At which biaxial strain in the (10-10) plane does the volume per atom of Ti3V2Si3 (P6_3/mcm) come to 13.486 Å³, within 0.030 Å³? Calculations with PET-OMAD-S in UPET answer this. The accessible settings are limited to -3, -2, -1 and 0 %.

At 0 %, the first result is 14.035 Å³. Value so far: too high. Known behaviour: stretching a crystal usually gives it more volume. Next setting: -1 %, result 13.843 Å³. Drawing a straight line through the last two points puts the target near -2.9 %. The run at -3 %, the closest available setting, gives 13.465 Å³. This is within tolerance of the target, and the search ends.